# Finding a target minimum direct gap among crystals of space group C2/m

We search 9 crystals of space group C2/m for a minimum direct gap of 1.468 eV, within 0.100 eV. Each candidate is calculated in turn with r2SCAN in VASP. All structures were first relaxed with PBEsol. The calculations here used those structures. The table below gives the known mean atomic mass of each candidate.

```
candidate  mean atomic mass (u)
ScInCu2O4                    44
NaLiAl2O4                    18
Li5SbO5                      21
YAlN2                        36
V2CdO6                       34
YGaInN3                      53
SiSn3O8                      43
ScGaCu2O4                    38
ScAlCu2O4                    33
```

Among crystals of space group C2/m, earlier results link a higher mean atomic mass to a smaller minimum direct gap in most cases. This guides the search.

The search begins with YAlN2, which gives a minimum direct gap of 2.099 eV.

Too high. The next candidate should have a higher mean atomic mass. SiSn3O8, at 43 u, gives 2.046 eV.

This is too high. So a crystal with a higher mean atomic mass is next: YGaInN3, with a mean atomic mass of 53 u. It gives 1.338 eV.

Too low. The next candidate should have a lower mean atomic mass. ScInCu2O4, at 44 u, gives 1.601 eV.

The target was 1.468 eV. By the data and the search rule, the wanted mean atomic mass lies between 44 u and 53 u. None of the remaining candidates lies in this range. The closest was YGaInN3, at 1.338 eV. So the search found no crystal.